Using MACE with MACE-MPA-0, candidates among 11 crystals with the rock-salt structure are calculated one by one until one has a maximum zone-centre phonon frequency without LO shift of 96.14 cm⁻¹, within 10.00 cm⁻¹. From previous calculations, the mean nearest-neighbour distance of each candidate is listed below.

| candidate | mean nearest-neighbour distance (Å) |
|---|---|
| MgO | 2.128 |
| CsCl | 3.523 |
| HfN | 2.267 |
| TmAs | 2.876 |
| TmP | 2.791 |
| SnAs | 2.880 |
| SrSe | 3.150 |
| CuO | 2.113 |
| ThS | 2.862 |
| LaP | 3.029 |
| TiC | 2.166 |

Guide for the choice: in earlier results for crystals with the rock-salt structure, a larger mean nearest-neighbour distance mostly comes with a lower maximum zone-centre phonon frequency without LO shift.

1. For HfN, taken first, the maximum zone-centre phonon frequency without LO shift is 396.71 cm⁻¹.
2. To bring the value down, CsCl is chosen (mean nearest-neighbour distance 3.523 Å, larger). Result: 101.38 cm⁻¹.

It meets the target of 96.14 cm⁻¹. This is the crystal sought.